**Al3GaO6 (Cm): setting the strain normal to the plane by biaxial strain in the (100) plane**

Calculations with PBE, run in VASP, are used to find the biaxial strain in the (100) plane at which Al3GaO6 (Cm) has a strain normal to the plane of 1.011 % to within 0.200 %. No settings other than -2, -1, +1 and +2 % are available for calculation.

A first run at -2 % yields 2.235 %.

So far the value is too high. It is known that a crystal that is stretched in a plane usually gets thinner across it. Accordingly, -1 % is tried next and gives 1.113 %. The result is close enough to the target, and no further runs are needed.